### The biaxial strain in the (0001) plane at which EuMnO2 (R-3m) reaches a target density

We look for the biaxial strain in the (0001) plane at which the density of EuMnO2 (R-3m) reaches 7.182 g/cm³ within 0.020 g/cm³, and answer this with PBE calculations in VASP 6.6.1. Calculations are possible at -1, 0, +1 and +2 % and at no intermediate or further settings.

At 0 %, the first run yields 7.309 g/cm³. The value so far is too high. Since stretching a crystal usually lowers its density, the next run moves to +1 %, which gives 7.227 g/cm³.

A linear estimate from the last two runs places the target near +1.5 %. We run at +2 %, the closest setting available, and obtain 7.148 g/cm³. No available setting meets the target. The neighbours +1 % and +2 % bracket 7.182 g/cm³, yet both miss it by more than the tolerance. +2 % comes closest, at 7.148 g/cm³, and linear interpolation places the target near +1.6 %.